### Locating the shear strain ε_xy that gives Mo (bcc) a chosen energy above the undeformed crystal

This brief seeks the shear strain ε_xy that brings the energy above the undeformed crystal of Mo (bcc) to 2.5 meV/atom within 0.4 meV/atom, using PBEsol in the unnamed plane-wave code. Runs can be performed only at +0.29, +0.57, +0.86, +1.14, +1.43, +1.71 and +2 %.

The first run, at +0.57 %, gives 0.7 meV/atom. Current value: too low. As the energy rises as the crystal is deformed further, the search turns to +1.14 %, which returns 2.6 meV/atom. The result is close enough to the target, and no further runs are needed.